The elastic constant C33 of crystals of space group P-4m2 and the choice of a candidate

Among 9 crystals of space group P-4m2, one with an elastic constant C33 of 29.42 GPa to within 3.00 GPa is sought. Each candidate in turn is calculated with PBE+D3(BJ) in VASP 6.6.1. The formation energy of every candidate is known from previous calculations and is collected in the following table.

| candidate | formation energy (eV/atom) |
|---|---|
| Al2SbAs | -0.2129 |
| Al2BiAs | -0.0581 |
| CdHgI4 | -0.6989 |
| MgHgI4 | -0.9153 |
| ZnHgI4 | -0.6935 |
| SiGeS4 | -0.5433 |
| HgIBr | -0.5870 |
| SiPbS4 | -0.2646 |
| HgICl | -0.5927 |

Among crystals of space group P-4m2, a higher formation energy has mostly gone together with a higher elastic constant C33 in earlier results, and the choice of candidates follows this trend. Al2BiAs is taken first, with a result of 82.72 GPa. To bring the value down, a crystal with a lower formation energy is needed. SiGeS4, with -0.5433 eV/atom, gives 27.62 GPa. This crystal is therefore the one sought, and the search ends.